Finding the biaxial strain in the (11-20) plane that gives Al4C3 (R-3m) a wanted minimum direct gap

The task: find the biaxial strain in the (11-20) plane at which Al4C3 (R-3m) has a minimum direct gap of 1.632 eV, to within 0.020 eV. Each run is a PBE calculation in VASP 6.6.1. Keep in mind that runs can be done at 0, +1.2, +2.4 and +3.6 % and nowhere in between.

The search begins at 0 %, which gives 2.000 eV. The first result, taken at an end of the range, was too high. That leaves settings on one side only, so we go on with +1.2 %, which yields 1.927 eV. That step went the right way but not far enough, so we go on to +2.4 %. It gives 1.797 eV. From the last two runs, a linear estimate puts the target at about +3.9 %. At +3.6 %, the nearest available setting, the result is 1.628 eV. The result is within the tolerance, so no more runs are needed. The search took four runs.